### Finding the pressure that gives InBN2 (R3m) a set density

Which pressure gives InBN2 (R3m) a density of 6.44 g/cm³, within 0.02 g/cm³? Runs with PET-OMAD-S in UPET settle it. Calculations are limited to the settings 0, 2.5, 5 and 10 GPa.

At 5 GPa, the first result is 6.27 g/cm³. The current result is too low. Because pressure raises the density, the step goes to 10 GPa. It gives 6.43 g/cm³. The result is close enough to 6.44 g/cm³, and the search ends here.